Task: find the share of Br replaced by Cl at which the lattice parameter a of As2SeSBr2 (P2_1/m) reaches 7.73 Å within 0.02 Å, using PBE+D3(BJ) calculations in the unnamed code. Runs are possible only at 0, 25, 50, 75 and 100 %.

First, at 0 %, the result is 8.12 Å. With the extreme setting the value is too high, which leaves settings on one side only. 50 % comes next and gives 8.01 Å. Still short of the target, so the next run goes further, to 75 %, and gives 7.88 Å. Right direction, not far enough, so 100 % is next: 7.74 Å. This lies within the tolerance. Done after four runs.